Calculations with MACE-MPA-0+D3(BJ), run in MACE, are used to find the pressure that gives LaYAl2O6 (P4/mmm) a lattice parameter c of 7.43 Å within 0.01 Å. The runs are restricted to the settings 0, 1.5, 3 and 4.5 GPa. Intermediate values cannot be computed.

A first run is made at 0 GPa. It gives 7.49 Å. The value obtained is too high. Physically, pressure usually shortens the lattice parameters. The search accordingly proceeds to 3 GPa, with a result of 7.45 Å. A linear estimate through the two latest runs gives about 4.5 GPa. The run at the nearest setting, 4.5 GPa, yields 7.43 Å. This agrees with the target of 7.43 Å within the tolerance. The search stops.

For reference, the runs are collected in the following table in the order carried out.

| pressure (GPa) | c (Å) |
|---|---|
| 0 | 7.49 |
| 3 | 7.45 |
| 4.5 | 7.43 |